This memo describes a search for the share of Si replaced by Ge at which SiO2 (P6_3/mmc) has a mean nearest-neighbour distance of 1.6982 Å, with a tolerance of 0.0100 Å. The calculations use PBEsol in the unnamed plane-wave code. Calculations are available only at the following settings: 0, 25, 50, 75 and 100 %.

The first run, at 25 %, gives 1.6162 Å.

This is below the target. As a single run does not show in which direction to move, a second run is made at 50 %. It gives 1.6274 Å.

The direction was correct but the step too short. Continuing to 100 % gives 1.7208 Å.

The results at 50 % and 100 % lie on either side of the target. A run at 75 %, between them, gives 1.6719 Å.

No setting is found. The target of 1.6982 Å falls between the results of 75 % and 100 %, which are adjacent settings, and neither is within the tolerance. The result for 100 %, 1.7208 Å, is the closer of the two. Linear interpolation gives about 88 % as the setting that would meet the target.